### Screening crystals of space group P6_3mc that contain oxygen for a target band gap

Here we search for a band gap of 3.3 eV, within 0.1 eV, among 10 crystals of space group P6_3mc that contain oxygen. Candidates are calculated one at a time with PBE in Quantum ESPRESSO 7.5.

The following table shows the mean nearest-neighbour distance for all candidates, known from earlier calculations.

```
candidate  mean nearest-neighbour distance (Å)
AlSbO4                                  1.7670
AlBiO4                                  1.7871
SiSn6O8                                 1.9575
MgZn2O3                                 1.9963
CdHBrO                                  1.7949
VAlO4                                   1.7196
HfSiO4                                  1.6814
LiFeO2                                  2.0697
CdHClO                                  1.7553
Ba3AlPO7                                1.8706
```

Earlier results tell us something useful here: among crystals of space group P6_3mc that contain oxygen, the band gap is mostly smaller when the mean nearest-neighbour distance is larger. The choice of candidates follows this trend.

1. Our first run is for SiSn6O8, which gives 1.9 eV.
2. That is too low, so the next candidate should have a smaller mean nearest-neighbour distance: CdHBrO, with 1.7949 Å. It gives 1.6 eV.
3. CdHBrO does not follow the rule of thumb and moves us away from the target. The mean nearest-neighbour distance is only a rough guide, so we carry on. Since we are below the target, we move to a smaller mean nearest-neighbour distance and try HfSiO4, with a mean nearest-neighbour distance of 1.6814 Å. This gives 4.8 eV.
4. From a linear estimate based on the last two runs, the target should lie at a mean nearest-neighbour distance near 1.7346 Å. The closest candidate left is VAlO4, with 1.7196 Å. Its result is 3.3 eV.

We are within the tolerance now, so the search stops here with this crystal after four runs.